We want to know at which share of Sr replaced by Pb the volume per atom of Sr (fcc) reaches 57.4 Å³, within 1.0 Å³. We answer this with PBE calculations in CP2K 2026.2. Runs are available at 0, 37.5, 50, 75 and 100 % and at no other settings.

The first run, at 37.5 %, gives 38.9 Å³. The value lies below the target. One point does not show the direction of change, so we try 0 % next and get 56.7 Å³. With this result inside the tolerance, we stop after two runs.